For WTe2 (single layer), I'm looking for the biaxial strain in its plane that gives a minimum direct gap of 1.31 eV ± 0.01 eV, using WC in FLEUR MaX-R8.1. All structures come from an earlier relaxation with PBEsol. For this check, the available settings are -0.8, 0, +0.8 and +1.6 %, so the answer has to come from one of those.

The first calculation, at 0 %, gives 1.21 eV. Below target. To see which way to go, the next run is at +0.8 %, with 1.12 eV. Drawing a straight line through the last two results puts the target near -0.89 %. I ran the nearest setting, -0.8 %, and got 1.31 eV. That meets the target of 1.31 eV within the tolerance. The search is finished.

Here are all the runs described above, in the order they were made.

```json
[
  {"strain (%)": 0, "minimum direct gap (eV)": 1.21},
  {"strain (%)": 0.8, "minimum direct gap (eV)": 1.12},
  {"strain (%)": -0.8, "minimum direct gap (eV)": 1.31}
]
```